Finding the biaxial strain in the (010) plane that gives Hf3SiO8 (C2/m) the wanted volume per atom

This page tracks a search: what biaxial strain in the (010) plane brings the volume per atom of Hf3SiO8 (C2/m) to 11.717 Å³, to within 0.020 Å³? The calculations use MACE-MPA-0 in MACE. Only -1, 0, +1 and +2 % are available as settings for the runs.

At -1 %, the first calculation yields 11.237 Å³. The current value is too low. Physics tells us that stretching a crystal usually gives it more volume. On that basis we pick 0 % next and get 11.396 Å³. From the last two runs, a linear estimate gives about +2.0 %. The nearest setting we can use is +2 %, and it gives 11.728 Å³. The result falls within the tolerance, and we stop after three runs.